# Search over thickness of a film with (100) faces for the density of states near the Fermi level of TiAl3 (I4/mmm)

Looking for the thickness of a film with (100) faces that gives TiAl3 (I4/mmm) a density of states near the Fermi level of 0.48 states/eV per atom (within 0.02 states/eV per atom). Using PBE in the unnamed code. Settings are limited to 3.9, 5.8, 7.8 and 9.7 Å. Other values cannot be run.

First calculation at 5.8 Å gives 0.69 states/eV per atom. Too high. Probe at 9.7 Å to find the direction. It gives 0.49 states/eV per atom. This meets the target of 0.48 states/eV per atom. Done after two runs.